Worked exercise: using MACE-MPA-0 in MACE, determine the share of P replaced by As for which the bulk modulus of SiP2O7 (P2_1/c) equals 123.03 GPa to within 2.00 GPa. The calculations can be carried out only at the following settings: 25, 50, 75 and 100 %.

A first calculation at 50 % yields 134.90 GPa. We are above the target, but with only one point we cannot say which way to move. A run at 75 % gives 123.18 GPa. This meets the target of 123.03 GPa within the tolerance, and the search ends after two runs.